This report tracks a search among 10 crystals of space group P6/mmm for a density of 13.109 g/cm³ within 0.070 g/cm³, using PBEsol in the unnamed plane-wave code, one candidate per run. For guidance, the table gives the mean atomic mass of every candidate, already known.

| candidate | mean atomic mass (u) |
|---|---|
| ScZn3C2 | 44.19 |
| ZrB2 | 37.61 |
| WO3 | 57.96 |
| CrB2 | 24.54 |
| YZn3C2 | 51.51 |
| Ge2Sn | 87.99 |
| WB2 | 68.49 |
| Ru6MoSi6 | 66.99 |
| ZrC2 | 38.42 |
| LaZn3C2 | 59.85 |

Earlier results show that for crystals of space group P6/mmm the mean atomic mass and the density mostly rise together: a higher mean atomic mass, a higher density. The choice follows this rule. Run 1, ZrB2: 6.199 g/cm³. Since the value is too low, we pick WB2, whose mean atomic mass is higher at 68.49 u. The result is 13.113 g/cm³. With the target, 13.109 g/cm³, met, this is the crystal sought. The search ends after two runs.